At which share of Sb replaced by As does the estimated Vickers hardness of Al3GaSb4 (Pm) come to 5.30 GPa, within 0.09 GPa? We settle this by calculations with r2SCAN in VASP. Calculations are available only at the following settings: 0, 25, 50, 75 and 100 %.

A first calculation at 75 % yields 6.12 GPa. This is too high, and from one run alone we cannot tell which way to go. A second run at 25 % gives 5.25 GPa. The result lies within the tolerance of the target value, so no further runs are needed. If exactly 5.30 GPa is wanted, interpolation between the runs suggests about 27.9 %.